**Adjusting biaxial strain in the (10-10) plane to obtain a given minimum direct gap for LuYAl2O6 (P-3m1)**

The question is at which biaxial strain in the (10-10) plane the minimum direct gap of LuYAl2O6 (P-3m1) reaches 3.854 eV, within 0.009 eV. I answer it with PBE calculations in the unnamed code. My calculations are restricted to the settings -0.8, 0, +0.8 and +1.6 %, so I cannot evaluate any value in between.

I start at +0.8 %. The result is 3.782 eV.

Too low so far. Since a single point does not tell me the direction, I run at +1.6 % as well and obtain 3.726 eV.

A straight line through the last two runs reaches the target at about -0.23 %. The nearest available setting is 0 %, which gives 3.833 eV.

The direction was right, but the step too short. At -0.8 %, further on, the result is 3.879 eV.

Result of the search: no setting qualifies. The target of 3.854 eV sits between the values from -0.8 % and 0 %, two neighbouring settings, and both miss the tolerance. The best I have is 0 %, at 3.833 eV. A straight line through both results crosses 3.854 eV at about -0.37 %.

All runs described so far are summarized below in the order in which I carried them out.

| strain (%) | minimum direct gap (eV) |
|---|---|
| 0.8 | 3.782 |
| 1.6 | 3.726 |
| 0 | 3.833 |
| -0.8 | 3.879 |